This section describes a search: at which strain along [11-20] under uniaxial stress does the volume per atom of InN (wurtzite) come to 15.532 Å³, within 0.009 Å³? The calculations were done with PBEsol, using GPAW. Keep in mind that calculations can be run only at 0, +1.2, +2.4 and +3.6 %, so the answer has to be one of these settings.

A first run at +1.2 % yields 15.474 Å³. The result so far is too low, and stretching a crystal usually gives it more volume. On that basis the search continues with +3.6 %, which returns 15.587 Å³.

Drawing a straight line through the last two results, we expect the target at about +2.4 %. The nearest setting we can use is +2.4 %, and it gives 15.533 Å³. This is within the tolerance, so the search ends here.